We search for the share of Ge replaced by Si that sets the formation energy of Co3NiGe2 (Pm) to -0.3878 eV/atom within 0.0200 eV/atom. Each run uses r2SCAN in VASP 6.6.1. Calculations are available only at 0, 25, 50, 75 and 100 %.

The first run, at 75 %, gives -0.3125 eV/atom.

This is above the target. We probe a second setting, 100 %, to find the trend. The result is -0.3953 eV/atom.

This is within the tolerance, so no further run is needed.

The exact value -0.3878 eV/atom corresponds to roughly 97.7 %, by interpolation between the runs.